We determine the strain along [001] under uniaxial stress at which the density of Ba2HfTiO6 (P4/mmm) reaches 7.27 g/cm³ within 0.01 g/cm³, using PBEsol calculations in VASP. Calculations are available only at the following settings: -1.5, -0.75, 0, +0.75 and +1.5 %.

The search starts at 0 %, giving 7.33 g/cm³.

It is known that stretching a crystal usually lowers its density. As the value so far is too high, the search moves to +1.5 %, which gives 7.27 g/cm³. This lies within the tolerance, and the search ends.